The question is which of 8 crystals of space group I-4 that contain nitrogen has a density of 4.79 g/cm³, within 0.09 g/cm³. The density is calculated with MACE-MPA-0 in MACE 0.3.16, for one candidate at a time. For each candidate, the known mean atomic mass is listed below.

```
candidate,mean atomic mass (u)
KH2N,13.8
AlIn2BN4,40.4
ScAlIn2N4,44.7
Ge5SnN8,42.4
SiGe5N8,35.9
Zn2AlPN4,30.6
Sc2AlGaN4,30.3
TiSi5N8,21.5
```

Among crystals of space group I-4 that contain nitrogen, the mean atomic mass and the density mostly rise together. So a higher mean atomic mass points to a higher density. This guides the next choice.

TiSi5N8 is the first candidate. Its density is 3.46 g/cm³. This is too low. So the next candidate should have a higher mean atomic mass. It is Sc2AlGaN4, with a mean atomic mass of 30.3 u. It gives 3.93 g/cm³. This falls short of the target. The next crystal, SiGe5N8, has a higher mean atomic mass of 35.9 u. Its result is 5.22 g/cm³. A linear estimate from the last two results places the target near a mean atomic mass of 34.0 u. The closest remaining candidate is Zn2AlPN4 (30.6 u). It gives 4.76 g/cm³. This crystal is the one sought. The search took four runs.